**TiN (rock salt): adjusting pressure to reach a set volume per atom**

Task: find the pressure at which the volume per atom of TiN (rock salt) reaches 9.526 Å³, within 0.009 Å³. Calculations with MEAM in LAMMPS answer this. The available settings are 0, 1.5, 3, 4.5 and 6 GPa, and nothing in between can be run.

Run one: 0 GPa, giving 9.542 Å³. The value so far is too high. Since pressure lowers the volume per atom, the next setting is 3 GPa. It gives 9.454 Å³. Results at 0 GPa and 3 GPa bracket the target. The next run is at 1.5 GPa, in between, giving 9.497 Å³. The search ends without a match. Between the neighbouring settings 0 GPa and 1.5 GPa the target of 9.526 Å³ is crossed, yet both results miss the tolerance. 0 GPa comes closest, at 9.542 Å³. Linear interpolation puts the target near 0.5 GPa.